### A target maximum zone-centre phonon frequency without LO shift among crystals that contain nickel

Aim: among 13 crystals that contain nickel, find one with a maximum zone-centre phonon frequency without LO shift of 354.12 cm⁻¹, within 8.00 cm⁻¹. Candidates are calculated one by one with PET-OMat-S in UPET. Known in advance for every candidate is its mean atomic mass, given here.

```
candidate,mean atomic mass (u)
Fe2Ni8PdPt (P2/m),73.56
MnNi2Pt (Pmmm),91.85
TiNiSi2 (Pmmn),40.68
Al3NiPd (P3m1),49.21
AlNi2W (Heusler),82.05
CoNiPt2 (I-4m2),126.95
Zr2NiPd (P4/mmm),86.89
CoNiRu2Si8 (R3m),45.37
NiCuSi (half-Heusler),50.11
NiCuAuPt (Pmm2),128.57
Zn4Ni5Sn (P4/mmm),67.37
Al2NiPt (Pmn2_1),76.93
ZrTiNi2Si4 (Pm),46.10
```

Earlier results suggest a rule for crystals that contain nickel. Those with a higher mean atomic mass mostly show a lower maximum zone-centre phonon frequency without LO shift, and the next candidate is picked accordingly.

The search starts with MnNi2Pt, whose maximum zone-centre phonon frequency without LO shift comes out at 241.37 cm⁻¹. Too low. The next candidate should have a lower mean atomic mass, so Al3NiPd (49.21 u) is tried. It gives 357.96 cm⁻¹. Having found the crystal that meets the target, the search stops after two runs.